The task was to find which of 10 crystals of space group I-4m2 had a longitudinal speed of sound of 2.922 km/s, within 0.200 km/s. The longitudinal speed of sound was calculated with PBEsol in Quantum ESPRESSO for one candidate at a time. From earlier calculations, the mean nearest-neighbour distance of every candidate was already known. These values are listed below.

| candidate | mean nearest-neighbour distance (Å) |
|---|---|
| AlB2AsP2 | 2.0807 |
| Y2AsPO8 | 1.7430 |
| Zn2HgTe2Se | 2.5898 |
| AlGa2N3 | 1.9214 |
| Zn2BeSeS2 | 2.2497 |
| Sc2AlN3 | 2.0101 |
| LaYV2O8 | 1.8193 |
| ZnHg2Te3 | 2.7354 |
| In2BP3 | 2.3011 |
| MgHg2Te3 | 2.8051 |

Since earlier results for crystals of space group I-4m2 mostly paired a larger mean nearest-neighbour distance with a lower longitudinal speed of sound, this was used to decide which candidate to try. For the first candidate, Y2AsPO8, the longitudinal speed of sound was 6.910 km/s. Since the result was above the target, I moved to a larger mean nearest-neighbour distance and took Zn2HgTe2Se (2.5898 Å). This gave 3.457 km/s. A linear estimate from the last two results placed the target at a mean nearest-neighbour distance of about 2.7210 Å. The nearest candidate left was ZnHg2Te3 (2.7354 Å), which gave 3.023 km/s. Since this was close enough to 2.922 km/s, this crystal was the one looked for and the search ended after three runs.